Search among crystals that contain antimony for a given mean nearest-neighbour distance

Which of 11 crystals that contain antimony has a mean nearest-neighbour distance of 2.6018 Å, within 0.0300 Å? Runs with MACE-MPA-0 in MACE 0.3.16 test one candidate at a time.

The mean atomic mass is already known for each candidate:

\begin{tabular}{lrr}
\hline
candidate & structure & mean atomic mass (u) \\
\hline
B4Sb2PN & R3m & 41 \\
Sc6FeSb2 & P-62m & 63 \\
AlIn3Sb2P2 & Pmm2 & 85 \\
ZnNiSb & half-Heusler & 82 \\
B4Sb2AsP & P-42m & 49 \\
InGe2Sb3Se8 & C222 & 90 \\
CdSnSb2 & I-42d & 119 \\
AlGa4InSb6 & P3m1 & 96 \\
Zn2Ge2Sb3P & C2 & 84 \\
AlGa2Sb3 & Cm & 89 \\
Mn2AlSb & P2\_1 & 65 \\
\hline
\end{tabular}

Earlier results for crystals that contain antimony show a trend. Those with a higher mean atomic mass mostly have a larger mean nearest-neighbour distance. This guides the choice of candidates.

Run 1 is for AlGa4InSb6. It gives 2.6953 Å. Above the target. Next candidate: InGe2Sb3Se8, with a lower mean atomic mass of 90 u. Result: 2.8133 Å. The result for InGe2Sb3Se8 moved away from the target. This goes against the rule of thumb. So the mean atomic mass is not all that counts. The search goes on. Since the value is too high, we try ZnNiSb, whose mean atomic mass is lower at 82 u. The result is 2.5854 Å. This crystal is the one sought. The search ends.